A search among crystals that contain ruthenium for a prescribed density of states near the Fermi level

From a pool of 17 crystals that contain ruthenium, one candidate at a time is calculated with r2SCAN in the unnamed code, with the goal of finding a density of states near the Fermi level of 0.890 states/eV per atom to within 0.040 states/eV per atom. All structures had been optimised with PBEsol before the present calculations. Each candidate is listed below together with its mean atomic mass, which is known beforehand.

```
candidate,mean atomic mass (u)
ZrRuAs (P-62m),89.07
Ni2RuSi6 (Immm),43.00
Co3RuSi4 (R3),48.78
CoRu (CsCl type),80.00
CoNiPtRu (P4mm),103.44
NiRu (P4/mmm),79.88
TaNbRu2 (P4/mmm),119.00
CoRu6Mo3 (P3m1),95.32
BaCaRu2O6 (Pm),47.55
Al4CuRu (I422),45.42
Ni6PtRu (Pmm2),81.04
SrRuO3 (I4/mcm),47.34
CoRuSiGe (P2_1),65.18
RuWO5 (I4mm),52.13
Al2NiRu (P4/mmm),53.43
Ti4NiRu5 (P4/mmm),75.55
CoNiRuSi6 (Imm2),43.02
```

Among crystals that contain ruthenium, previous calculations show that a higher mean atomic mass generally accompanies a higher density of states near the Fermi level. The selection is informed by this correlation.

1. RuWO5 is calculated first and gives 0.359 states/eV per atom.
2. With the value too low, a higher mean atomic mass is sought, and ZrRuAs (89.07 u) is selected. It returns 0.599 states/eV per atom.
3. As this falls short of the target, a crystal with a higher mean atomic mass is chosen next: CoNiPtRu, with 103.44 u, which gives 0.937 states/eV per atom.
4. A linear estimate based on the two latest results gives a mean atomic mass of about 101.44 u. The closest remaining crystal, CoRu6Mo3 (95.32 u), yields 0.893 states/eV per atom.

Agreement with 0.890 states/eV per atom is achieved within the tolerance, identifying this crystal as the one sought.